The search covers 12 crystals with the rock-salt structure. The goal is a refractive index of 1.575, within 0.040. One by one, candidates get a PBE calculation in Quantum ESPRESSO. Earlier calculations give the minimum direct gap of each candidate. The table lists them.

| candidate | minimum direct gap (eV) |
|---|---|
| BaTe | 2.0 |
| RbBr | 4.2 |
| LiBr | 4.9 |
| KH | 3.4 |
| SrS | 3.0 |
| BaSe | 2.2 |
| AgBr | 2.4 |
| AgCl | 2.9 |
| SrO | 3.4 |
| RbF | 5.6 |
| AgI | 2.3 |
| CsCl | 4.9 |

Earlier results give a useful hint, at least for crystals with the rock-salt structure. The minimum direct gaps and refractive indices mostly move in opposite directions. So a candidate with a larger minimum direct gap likely has a lower refractive index. The first candidate is SrO. Its refractive index comes out at 1.943. Too high. RbBr has a larger minimum direct gap, namely 4.2 eV, so it comes next. It gives 1.569. This crystal is the one that was sought, and the search stops.